Candidates: 15 crystals of four elements. Target: an elastic constant C11 of 232 GPa, within 10 GPa. Method SevenNet-l3i5, code SevenNet 0.13.0, one candidate per run.

Earlier calculations give the formation energy of each candidate:

| candidate | structure | formation energy (eV/atom) |
|---|---|---|
| ZnPbTeSe | P3m1 | −0.41 |
| Al2GaInSb4 | R3m | −0.14 |
| GaB3Sb2P2 | R3m | 0.08 |
| Al4CN2O | I-42m | −1.35 |
| Hf2Ta3NbN6 | P-6m2 | −1.34 |
| Hf8Al4CN3 | P-3m1 | −1.02 |
| Al2GaAsN4 | P-42m | −0.52 |
| CoHgAsBr | P3m1 | −0.04 |
| MgHfZn3O6 | R3m | −2.16 |
| GaInAsN | P3m1 | −0.07 |
| BaTaNO2 | P4mm | −2.33 |
| HfSi5SnC5 | P3m1 | 0.14 |
| Al4CSN2 | I-42m | −0.90 |
| Na4SrCS | P-6m2 | 0.04 |
| Zn4CdTe4Se | R3m | −0.50 |

The choice follows a trend seen in earlier results for crystals of four elements: where the formation energy is higher, the elastic constant C11 is mostly lower.

The first candidate is BaTaNO2, with a calculated elastic constant C11 of 312 GPa.

Too high. The next choice is MgHfZn3O6, whose formation energy is higher at −2.16 eV/atom. It yields 223 GPa.

This is the crystal that was looked for, after two runs.